## Which of the crystals that contain lutetium has the shear modulus we want

Here we have 13 crystals that contain lutetium, and we want the one whose shear modulus is 33.38 GPa, within 3.00 GPa. We'll compute shear modulus candidate by candidate with SevenNet-0 in SevenNet. For each candidate, the mean nearest-neighbour distance is already known from earlier calculations, as shown in the table.

| candidate | structure | mean nearest-neighbour distance (Å) |
|---|---|---|
| LuTaO4 | C2/m | 1.974 |
| LaLuSn6 | P4/mmm | 3.309 |
| LuHgSn | half-Heusler | 2.964 |
| LaLuAl2O6 | P4/mmm | 2.010 |
| LuAlGa2O6 | R3 | 1.948 |
| NaLi2Lu3Rh3Sb3 | Imm2 | 2.833 |
| GdLuO3 | P3m1 | 2.261 |
| LuYV2O8 | I-4 | 1.855 |
| Lu2SiGeO7 | Pm | 1.772 |
| LuY2Bi3O9 | P31m | 2.308 |
| LuTaO4 | Cmmm | 2.031 |
| Lu2GaInO6 | P-6m2 | 2.071 |
| LuSc2AlO6 | P-6m2 | 2.020 |

In crystals that contain lutetium, the trend from earlier results is that the shear modulus is mostly lower where the mean nearest-neighbour distance is larger. We'll let that guide the choice.

1. Starting with LuHgSn, the result is 3.71 GPa.
2. This is too low. A crystal with a smaller mean nearest-neighbour distance is next. This is LuY2Bi3O9, with a mean nearest-neighbour distance of 2.308 Å. It gives 31.46 GPa.

This one meets the target of 33.38 GPa within the tolerance, which makes it the crystal we were after.